Thickness of a film with (111) faces as a control on the surface energy of ScIn3 (Cu3Au type)

Using PBEsol in VASP 6.6.1, the thickness of a film with (111) faces is varied until the surface energy of ScIn3 (Cu3Au type) lies within 0.006 J/m² of 0.720 J/m². Only the settings 5.1, 7.7, 10.3 and 12.9 Å were available for the runs.

A first run is made at 7.7 Å and gives 0.779 J/m². A second run at 5.1 Å is needed, because the value is too high and one point alone does not show the direction. It gives 0.839 J/m². The last step went the wrong way, so the next run is at 10.3 Å, on the other side. It gives 0.724 J/m². With this value inside the tolerance, the search stops after three runs.